# Finding the strain along [111] under uniaxial stress at which Ni2AgSn (Heusler) reaches a given uniaxial stress

Using PBEsol in GPAW, we search for the strain along [111] under uniaxial stress at which the uniaxial stress of Ni2AgSn (Heusler) lies within 0.8 GPa of -6.2 GPa. Runs are available only at -3, -1.5, +1.5 and +3 %, and no intermediate settings may be used.

A first calculation at -1.5 % yields -3.5 GPa. At this stage the value is too high. It is known that more stretching needs more tensile stress, and so the setting -3 % should bring the value closer to the target. The run gives -7.7 GPa. No available setting meets the tolerance. The target of -6.2 GPa lies between the results for the neighbouring settings -3 % and -1.5 %, but both miss it by too much. Of the two, -3 % comes closest, giving -7.7 GPa, and a straight-line interpolation between them places the target at about -2.5 %.